Selection by shear modulus among crystals that contain molybdenum

Among 10 crystals that contain molybdenum, the one with a shear modulus of 121 GPa, within 3 GPa, is sought. Candidates are calculated one after another with SevenNet-0, using SevenNet. Earlier calculations give the following values of formation energy for the candidates.

```
candidate	structure	formation energy (eV/atom)
MoC	rock salt	0.0344
TaWMoP3	P3m1	-0.6581
HfW3Mo2N6	C2/m	-0.5638
CrMo5N6	C2/m	-0.4749
Mo2SiC	Pmn2_1	-0.2024
Nb3Co12Mo	P4/mmm	-0.1211
TaW3Mo2	Amm2	-0.1446
VMo2N	P6_3/mmc	-0.1860
WMoN2	Pmm2	-0.3165
MoB2	P6_3/mmc	-0.5171
```

For crystals that contain molybdenum, a higher formation energy has in earlier results usually been accompanied by a lower shear modulus. The next candidate was selected accordingly.

1. The first calculation, for HfW3Mo2N6, yields a shear modulus of 125 GPa.
2. This result is too high, so a crystal with a higher formation energy is taken next: MoB2, with -0.5171 eV/atom. It gives 119 GPa.

This crystal is therefore the one sought.